### Finding the pressure that gives WSnO5 (I4mm) a target density

Goal of this workflow: a density of 5.18 g/cm³ (within 0.02 g/cm³) for WSnO5 (I4mm), reached by adjusting the pressure. Each run is a PBE calculation in VASP. You can choose from 0, 3, 6 and 9 GPa. Other settings cannot be run.

At 0 GPa, the first calculation comes out at 4.75 g/cm³. We know that pressure raises the density. With the current value too low, the workflow steps to 6 GPa and obtains 5.02 g/cm³. A linear estimate from the last two runs suggests 9.6 GPa. The nearest setting on offer is 9 GPa, and it gives 5.17 g/cm³. At 9 GPa we reach 5.17 g/cm³, so the target is met. In all, three runs were needed.